### Search for a target volume per atom among crystals of four elements

The volume per atom of 14 crystals of four elements is calculated one candidate at a time, with SevenNet-0 in SevenNet 0.13.0, until one comes within 0.60 Å³ of 10.99 Å³. For each candidate, the mean atomic mass is known in advance. The values are:

| candidate | mean atomic mass (u) |
|---|---|
| Al2Ga2SiO8 (C2/m) | 27 |
| AlAuAsBr (R3m) | 95 |
| CaZr2PbO6 (Amm2) | 53 |
| Sr2HfSnO6 (Fm-3m) | 57 |
| HfNbPb2O6 (Pmm2) | 78 |
| YSc2In2N5 (R3m) | 48 |
| KLiBi2O6 (R3m) | 56 |
| Ba2LaRuO6 (P-1) | 61 |
| Ca2TaFeO6 (P4/mmm) | 41 |
| SrCaGe2O6 (P4/mmm) | 37 |
| Sr2ScBiO6 (P4/mmm) | 53 |
| Ag2HgSnTe4 (Pmm2) | 131 |
| Sc2TiAlO6 (Fm-3m) | 26 |
| La4AlCuO8 (C2/m) | 55 |

In selecting candidates, use was made of the observation that crystals of four elements with a higher mean atomic mass mostly have a larger volume per atom, according to earlier results.

1. The first candidate is Sr2ScBiO6, with a calculated volume per atom of 14.73 Å³.
2. The result lies above the target, so SrCaGe2O6, whose mean atomic mass is lower at 37 u, is calculated next. It yields 11.19 Å³.

Its value lies within the tolerance, and it is thus the crystal sought.